Which of 13 crystals that contain tantalum has a mean nearest-neighbour distance of 1.9969 Å, to within 0.0090 Å? Calculations with r2SCAN+D3(BJ) in GPAW, one candidate at a time, answer this. The mean atomic mass of all candidates is already available, as shown in the following table.

```
candidate          mean atomic mass (u)
ScTaP2Cl2 (P-6m2)                 59.79
TaNbW2Se4S4 (Pm)                  90.47
ZrTaSe4 (P-3m1)                   98.01
TaMoS4 (P-3m1)                    67.52
TaAlSe4 (P-6m2)                   87.30
TiTaSnS6 (P3m1)                   59.99
Ta2I2F11 (C2)                     54.98
Ta2WMoS8 (Pmm2)                   74.85
TaNbTe2Se2 (P3m1)                114.50
TaSn3Se8 (P2/m)                   97.40
TaSe2 (R3m)                      112.96
TaAsI (P-6m2)                    127.59
TaWSeS3 (P3m1)                    89.99
```

Previous results for crystals that contain tantalum point to a trend: a higher mean atomic mass mostly comes with a larger mean nearest-neighbour distance. The search follows this trend. We start with TaNbW2Se4S4, which gives 2.4593 Å. Since the value is too high, a crystal with a lower mean atomic mass comes next. That is Ta2I2F11, at 54.98 u, and it yields 1.9975 Å. The result meets the target of 1.9969 Å, so this is the crystal we wanted.